Using revTPSS in VASP, the Young's modulus of 8 crystals that contain lead is calculated one at a time until one comes to 81.72 GPa, within 7.00 GPa. For reference, these are the mean nearest-neighbour distances of the candidates, known from earlier calculations:

\begin{tabular}{lrr}
\hline
candidate & structure & mean nearest-neighbour distance (Å) \\
\hline
PbTe & rock salt & 3.24 \\
PbSe & rock salt & 3.07 \\
PbTiO3 & cubic perovskite & 2.14 \\
CsPbBr3 & cubic perovskite & 3.22 \\
PbS & rock salt & 2.97 \\
PbZrO3 & cubic perovskite & 2.26 \\
SnPbTeS & P4/mmm & 3.07 \\
HfPbO3 & cubic perovskite & 2.23 \\
\hline
\end{tabular}

In earlier results for crystals that contain lead, the ones with a larger mean nearest-neighbour distance were mostly the ones whose Young's modulus was lower, and that guided the order of the search.

First came PbZrO3. Its Young's modulus came out at 212.26 GPa. Too high, so the search moved to a larger mean nearest-neighbour distance. The next candidate, PbS with 2.97 Å, gave 79.20 GPa. Since that is close enough to 81.72 GPa, this crystal is the one the search was meant to find, and the search ends after two runs.